At which strain along [100] under uniaxial stress does the volume per atom of GeSnO4 (Pmn2_1) reach 10.70 Å³, to within 0.01 Å³? Calculations with PET-OMAD-S in UPET 0.3.1 are used to find out. A run may be requested at -2, -1, 0, +1 and +2 %, but not at any other setting.

A first calculation at 0 % yields 10.77 Å³.

The value so far is too high. Since stretching a crystal usually gives it more volume, the next setting to try is -2 %, which gives 10.70 Å³.

That is close enough to the target to count, and the search ends here.